Finding a crystal with a wanted degree of spin polarisation near the Fermi level among crystals that contain chlorine

We are looking for a crystal among 8 crystals that contain chlorine whose degree of spin polarisation near the Fermi level is 40 %, to within 3 %. Each candidate is calculated with PBEsol in GPAW, one after the other. The crystal structures were relaxed beforehand with rev-vdW-DF2, a different method from the one used for these values. For each candidate we already know the mean atomic mass, as shown below.

```
candidate    structure  mean atomic mass (u)
FeCl2         fluorite                 42.25
FeCl2             R-3m                 42.25
Mn2As3P2Cl3       P31m                 50.29
FePdAsCl          Pmm2                 68.16
Fe2AsCl           P4mm                 55.52
FeCl2        CdI2 type                 42.25
FeCl2            P-3m1                 42.25
FeNiAsCl          Pmm2                 56.23
```

A useful guide comes from earlier results for crystals that contain chlorine: where the mean atomic mass is higher, the degree of spin polarisation near the Fermi level is mostly lower.

A first run for FeCl2 (P-3m1) yields 100 %. Since the value is too high, we picked FeNiAsCl, which has a higher mean atomic mass of 56.23 u. The result is 38 %. This crystal is the one we were looking for, so the search stops here.